For Sb4Te5Se (Cm), the biaxial strain in the (010) plane that gives a minimum direct gap of 0.292 eV, within 0.005 eV, is sought with r2SCAN calculations in VASP 6.6.1. All crystal structures had first been relaxed with r2SCAN+D3(BJ). Available settings for runs: -1, -0.5, 0, +0.5 and +1 %, and none in between.

The first run, at 0 %, gives 0.263 eV.

That is too low, and one run does not show which way to go. A second run at −0.5 % gives 0.235 eV.

A straight line through the last two runs reaches the target at about +0.52 %. The nearest available setting, +0.5 %, gives 0.282 eV.

The step helped but fell short. A run further on, at +1 %, yields 0.294 eV.

This is within tolerance of the target, 0.292 eV, and the search ends after four runs.

Between runs, interpolation places exactly 0.292 eV near +0.917 %.